Screening crystals that contain oxygen for a target bulk modulus

Target: a bulk modulus of 37.7 GPa, within 4.0 GPa, among 9 crystals that contain oxygen. Each candidate is calculated separately with r2SCAN+D3(BJ) in VASP.

The table lists the formation energy of each candidate, known from previous calculations.

```
candidate  structure  formation energy (eV/atom)
SeCO             R3m                     -0.3526
Ag2C2SN2O         Pm                     -0.0241
SrO        rock salt                     -3.0833
Au2C2SN2O         Pm                      0.0870
TeCO             R3m                     -0.1259
CO2           rutile                     -1.3543
CSO              R3m                     -0.5890
AgCNO         P2_1/m                     -0.3076
MgO        rock salt                     -3.1117
```

Past results on crystals that contain oxygen point one way. A higher formation energy usually comes with a lower bulk modulus, and that helps decide what to try.

SeCO goes first and comes out at 7.3 GPa. Too low. Going to a lower formation energy, I picked CO2 (-1.3543 eV/atom), which gives 10.7 GPa. The result is below the target, so the next candidate should have a lower formation energy. SrO has -3.0833 eV/atom and comes out at 96.4 GPa. Nothing found after three runs. The goal was 37.7 GPa, and the results point to a formation energy somewhere between -3.0833 eV/atom and -1.3543 eV/atom. No candidate left to try sits in that range. The nearest value came from CO2, with 10.7 GPa.